Given 12 crystals that contain indium, we look for one whose band gap equals 1.122 eV within 0.100 eV, calculating candidates one by one with HSE06@PBE in GPAW 26.7.0. The crystal structures were relaxed beforehand with LDA.

For all candidates, the mean atomic mass is available beforehand:

| candidate | structure | mean atomic mass (u) |
|---|---|---|
| YGaInN3 | Cm | 52.58 |
| Y3Al2In3N8 | Cm | 48.57 |
| GaInCd3SnO8 | Cm | 54.89 |
| Ga2InP3 | Cc | 57.86 |
| Al4GaInN6 | P3m1 | 31.38 |
| GaIn3N4 | Cm | 58.78 |
| Al2Ga3InN6 | Cm | 38.50 |
| AlInO3 | P6_3/mmc | 37.96 |
| AlInSbP | Pm | 73.63 |
| AlInO3 | R32 | 37.96 |
| YInAg2Te4 | I-4 | 116.23 |
| AlInS3 | P6_3/mmc | 47.60 |

Among crystals that contain indium, a higher mean atomic mass mostly goes with a smaller band gap, according to earlier results. The search uses this rule.

Start with AlInSbP. The result is 0.828 eV. The result is below target, so a lower mean atomic mass is called for. GaIn3N4 has 58.78 u and comes out at 1.064 eV. This crystal is the one sought, and the search ends.